Solving for share of Zn replaced by Cd at a prescribed Young's modulus of ZnS (zinc blende)

For ZnS (zinc blende), which share of Zn replaced by Cd gives a Young's modulus of 55 GPa within 2 GPa? Calculations with PBEsol in Quantum ESPRESSO decide. Only the settings 0, 25, 50, 75 and 100 % are available for calculation.

Run 1 (0 %): 91 GPa. Since the first run already sat at an end of the range and came out too high, every remaining candidate lies on one side of it. Next: 25 %. Result: 76 GPa. The linear estimate is about 60 %, and the nearest setting available is 50 %. It gives 65 GPa. The last two runs, joined by a straight line, put the target near 73 %. Run at 75 %, the closest available: 56 GPa. This is within the tolerance, and the search ends.